Which of 12 crystals that contain germanium has a minimum direct gap of 2.7 eV, within 0.2 eV? We calculate the minimum direct gap for one candidate at a time with RPBE in GPAW. The geometries were not relaxed in this step, but earlier with PBE.

The table below lists the known mean atomic mass of each candidate.

\begin{tabular}{lrr}
\hline
candidate & structure & mean atomic mass (u) \\
\hline
Si3Ge3N8 & R3 & 30 \\
Li2Sc2SiGe3O12 & P1 & 27 \\
Si5GeSnC5 & R3 & 33 \\
Ge8Te3Se3S2 & Pmm2 & 79 \\
SiGeO4 & C222\_1 & 27 \\
Sc2GeTe2Se2 & Imm2 & 82 \\
Si2GeO6 & C2 & 25 \\
Sc2Ge3Te3Se3 & C2/m & 84 \\
Si2GeSnO8 & P3 & 31 \\
Si4GeSnN8 & Pm & 30 \\
SiGeO4 & P2\_1 & 27 \\
ZrGeO4 & Pmn2\_1 & 38 \\
\hline
\end{tabular}

Previous results for crystals that contain germanium point to a simple trend, in which those with a higher mean atomic mass mostly have a smaller minimum direct gap. The choice of candidates follows this trend.

We start with Si5GeSnC5, which gives 2.2 eV. The result is below the target, so we pick a crystal with a lower mean atomic mass. Si2GeO6, at 25 u, gives 4.9 eV. The straight line through the last two results meets the target at a mean atomic mass of about 32 u, so Si2GeSnO8, with 31 u, comes next. It gives 2.9 eV. With this result inside the tolerance, the search has found its crystal after three runs.